The aim is to find the biaxial strain in the (11-20) plane at which Te (P3_221) has a volume per atom of 31.6 Å³, to within 0.1 Å³. Each trial setting is calculated with PBE+D2 using Quantum ESPRESSO. Runs are available at -2, -1, 0, +1 and +2 % and at no other settings.

We begin at 0 % and obtain 32.3 Å³. The value obtained so far is too high. Since stretching a crystal usually gives it more volume, the next run uses -1 %, which gives 31.9 Å³. Fitting a straight line through the last two runs, we expect the target near -1.7 %. The closest setting available is -2 %, and there the result is 31.6 Å³. With this result inside the tolerance, we stop after three runs.

The following table gathers the runs described above, kept in the order in which they were done.

| strain (%) | volume per atom (Å³) |
|---|---|
| 0 | 32.3 |
| -1 | 31.9 |
| -2 | 31.6 |